The following runs, performed with PET-OMat-S in UPET, seek the biaxial strain in the (001) plane that brings the density of NaPd3 (I4/mmm) to 8.65 g/cm³, with a tolerance of 0.01 g/cm³. Calculations are available only at the following settings: 0, +1, +2 and +3 %.

The search begins at 0 %, where the result is 8.76 g/cm³.

So far the result is too high. It is known that stretching a crystal usually lowers its density. The search therefore moves to +1 %, which yields 8.70 g/cm³.

A straight line through the last two runs reaches the target at about +1.8 %. The nearest available setting is +2 %, which gives 8.65 g/cm³.

The deviation from the target is within the tolerance, and the search stops here.